Task: find which of 10 crystals that contain arsenic has a shear modulus of 11 GPa within 2 GPa, calculating the shear modulus with MACE-MPA-0 in MACE for one candidate at a time.

From earlier calculations, the candidates have the following formation energies.

```
candidate	structure	formation energy (eV/atom)
AlGa4SbAs4	Cm	-0.3197
K5Sr2As3	I4/mmm	-0.5749
LaRu3As2	P6/mmm	-0.4842
Al3InSb2As2	Cmm2	-0.2505
Ga5Sb2As2P	Cm	-0.2662
Al2Ga2In2SbAs5	C2	-0.2951
In5AsP4	R3m	-0.2311
MgSiAs2	P3m1	-0.1603
Ga2In3Sb4As	R3m	-0.1212
Ta2AsP	Imm2	-0.6804
```

In earlier results for crystals that contain arsenic, formation energies and shear moduli mostly move in opposite directions, a higher formation energy going with a lower shear modulus. This guides the choice. The first run, for In5AsP4, gives 27 GPa. Too high, hence MgSiAs2, with formation energy -0.1603 eV/atom, which is higher. It gives 12 GPa. This matches 11 GPa within the tolerance, so this crystal is the one looked for.